The question was at which biaxial strain in the (001) plane the density of BaSrTi2O6 (Cm) reaches 5.596 g/cm³, within 0.020 g/cm³. I answered it with PBEsol calculations in the unnamed code. Only 0, +1.5, +3 and +4.5 % are available as settings for these runs.

At 0 %, the first result was 5.657 g/cm³.

With the current value too high, and given that stretching a crystal usually lowers its density, the sensible next step was +1.5 %. It produced 5.562 g/cm³. Neither of the adjacent settings 0 % and +1.5 % gets within the tolerance, although 5.596 g/cm³ lies between what they give. The best of them is +1.5 %, with 5.562 g/cm³. By linear interpolation the target would be reached at about +1.0 %, which is not one of the available settings.